Sought here is the thickness of a film with (110) faces at which PbTe (rock salt) attains a surface energy of 0.281 J/m², within 0.005 J/m², as calculated with PBE in SIESTA. At present, runs can be set up at 4.6, 9.3, 13.9 and 18.6 Å only.

The search begins at 18.6 Å, which gives 0.295 J/m². A value that is too high, from a first run at an extreme setting, leaves settings on one side only. Next in line was 13.9 Å, which gave 0.280 J/m². The target of 0.281 J/m² is met within the tolerance, and no further runs are needed.